PBE calculations in CP2K, one candidate at a time, seek a formation energy of −0.6717 eV/atom (within 0.1000 eV/atom) among 11 crystals that contain magnesium.

For each candidate, the mean nearest-neighbour distance from earlier calculations is as follows.

```
candidate	structure	mean nearest-neighbour distance (Å)
MgZrAl2O6	P4/mmm	1.97
Mg6SiGe2	Immm	2.79
MgAg3	Cmmm	2.90
MgAu3	Cmmm	2.90
MgZn3O4	R3m	2.01
MgAg	CsCl type	2.90
MgCd7Se8	P3m1	2.68
MgZn2Se2S	P-3m1	2.66
MgOsO3	R-3c	1.99
MgTa2O6	P4_2/mnm	1.99
MgAlCuAs2	Pmmm	2.58
```

Earlier results for crystals that contain magnesium show that a larger mean nearest-neighbour distance mostly goes with a higher formation energy. This guides the choice among the candidates. First candidate: MgZrAl2O6, giving −2.6694 eV/atom. Too low. Next is Mg6SiGe2, whose mean nearest-neighbour distance is larger at 2.79 Å, giving −0.2116 eV/atom. A straight line through the last two points calls for a mean nearest-neighbour distance of about 2.64 Å. MgZn2Se2S, whose mean nearest-neighbour distance is 2.66 Å, comes nearest and gives −0.6776 eV/atom. The value falls inside the tolerance, so the search stops with this crystal.